Task: find the pressure at which the volume per atom of YNbO4 (P-4m2) reaches 10.732 Å³ within 0.040 Å³, using PBEsol calculations in ABINIT 10.8.3. The search is restricted to the settings 0, 4, 8 and 12 GPa.

The first run, at 4 GPa, gives 11.012 Å³. The current value is too high. As pressure lowers the volume per atom, 8 GPa is the setting to try next. It gives 10.801 Å³.

Going on in the same direction, the run at 12 GPa gives 10.612 Å³. The search ends without a match. The results for 8 GPa and 12 GPa enclose 10.732 Å³, yet both miss the tolerance, 8 GPa being closer with 10.801 Å³. A straight line gives about 9.5 GPa.